Using LDA in GPAW, we search for the biaxial strain in the (001) plane at which the band gap of Cs2Ge2I3Br3 (Cm) equals 0.26 eV to within 0.02 eV. All crystal structures had first been relaxed with PBEsol, and the calculations were then carried out on those structures. Here the choice is limited: a run can be performed at -3.6, -2.4, -1.2 and 0 %, and at no other setting.

Our first run is made at 0 % and returns 0.51 eV.

A value that is too high at an end of the range tells us which way to go, since settings exist on one side only. The next step is -2.4 %, and this run gives 0.26 eV.

The result therefore lies close enough to the target of 0.26 eV, and we stop after two runs.